This page tracks a search: what pressure brings the mean nearest-neighbour distance of Ta5NbC6 (P-6) to 2.1624 Å, to within 0.0006 Å? The calculations use PBE in CP2K. We pick the answer from 0, 1.5, 3 and 6 GPa, because those are the only settings we can run.

The first run, at 0 GPa, gives 2.1639 Å. So far the result is too high. We know that pressure usually brings the atoms closer together, so the next run uses 1.5 GPa and gives 2.1611 Å. Our runs at 0 GPa and 1.5 GPa enclose 2.1624 Å, but both miss it by more than the tolerance, and no setting lies between them. We therefore report 1.5 GPa as the closest, with 2.1611 Å. A linear estimate places 2.1624 Å at about 0.8 GPa.